**Finding a crystal with a chosen band gap among single layers that contain bromine**

This entry searches 9 single layers that contain bromine for a band gap of 3.22 eV. A deviation of 0.10 eV is accepted. Each candidate is calculated in turn with r2SCAN+rVV10 in the unnamed plane-wave code.

The following table shows the mean nearest-neighbour distance for each candidate. The values come from earlier calculations.

| candidate | mean nearest-neighbour distance (Å) |
|---|---|
| V2Br3ClF2 | 2.225 |
| AlBr3 | 2.501 |
| PbBr2 | 3.042 |
| HfBrN | 2.326 |
| V2Br3F3 | 2.185 |
| Ti4BrN4Cl3 | 2.157 |
| V2Br3Cl2F | 2.262 |
| NaLiNb2Br12 | 2.545 |
| PbIBr | 3.105 |

For single layers that contain bromine, the mean nearest-neighbour distance and the band gap tend to rise together. A larger mean nearest-neighbour distance usually means a larger band gap. The search uses this pattern.

First, V2Br3ClF2 is calculated. It gives 0.48 eV. This is below the target. The next candidate should have a larger mean nearest-neighbour distance. The choice is PbBr2 (3.042 Å), which gives 3.21 eV. The crystal matches the target within the tolerance. No further candidates are needed.